Among 9 crystals that contain phosphorus, a crystal with a mean nearest-neighbour distance of 1.7640 Å within 0.0200 Å is sought. The candidates are calculated one after another with PET-MAD-S 1.6 in UPET.

The following table gives the mean atomic mass of every candidate, which is known in advance.

```
candidate          mean atomic mass (u)
Ca4NbPS8 (C2/m)                   38.62
AlB3P2N2 (Amm2)                   18.67
Be3GaBi2P (P-6m2)                 77.96
GaIn4Sb2P3 (R3m)                  86.54
AlGa3In4PN7 (Pm)                  51.53
Au4SnPbP4 (Amm2)                 123.77
Zr4Al2SbP (Pm)                    71.45
Ag6AsPS6 (R3)                     67.53
GaIn2As2P (I-4m2)                 80.03
```

The choice of candidates was guided by earlier results for crystals that contain phosphorus, according to which those with a higher mean atomic mass mostly show a larger mean nearest-neighbour distance.

The first candidate is Au4SnPbP4, for which a mean nearest-neighbour distance of 2.3912 Å is obtained.

This result is too high, so a crystal with a lower mean atomic mass is taken next: AlGa3In4PN7, with a mean atomic mass of 51.53 u. It gives 2.0209 Å.

The result lies above the target. Accordingly, AlB3P2N2, whose mean atomic mass of 18.67 u is lower, is calculated next and gives 1.7712 Å.

This crystal is therefore the one that was sought, and the search was concluded after three runs.